Problem: find the share of Pb replaced by Ba at which the entropy at 298 K of PbF2 (fluorite) reaches 35.99 J/(K·mol of atoms) within 0.30 J/(K·mol of atoms). The entropy at 298 K is calculated with PBEsol in VASP. Runs can be performed at 0, 25, 50, 75 and 100 %, and at no other setting.

Starting at 75 %, the result is 33.19 J/(K·mol of atoms). The value is below the target. To find which way the setting must move, a second run is made at 25 %, which gives 35.91 J/(K·mol of atoms). The tolerance is met, and no further runs are needed. The search took two runs.